### On the biaxial strain in the (100) plane at which HfPtS4 (P2/m) attains a set mean nearest-neighbour distance

At which biaxial strain in the (100) plane does the mean nearest-neighbour distance of HfPtS4 (P2/m) come to 2.438 Å, within 0.001 Å? Calculations with PBE+D3(BJ), run in GPAW 26.7.0, are used to answer this. Calculations are possible at -2, -1, 0, +1 and +2 % and at no other setting.

The first run is made at 0 %. Result: 2.446 Å. So far the result is too high. It is known that stretching a crystal usually moves its atoms apart. The next setting was therefore -2 %, which gave 2.438 Å. The target is reached within the tolerance, and the search is stopped.